Our question: at what biaxial strain in the (110) plane does the minimum direct gap of AlAgSe2 (I-42d) reach 0.898 eV, within 0.008 eV? We answer it with WC calculations in GPAW. A note on structures. These were relaxed with PBE before the calculations here. Runs are possible at -3, -1.5, 0, +1.5 and +3 %, and at no other setting.

Run one, at +1.5 %, gives 0.917 eV. The result lies above the target. One run gives no direction, so we test +3 %. That gives 0.878 eV. So the available settings are not fine enough. The target of 0.898 eV falls between the results for +1.5 % and +3 %, two neighbours, and both miss. The closer result is for +1.5 %: 0.917 eV. A linear estimate places the target at about +2.2 %.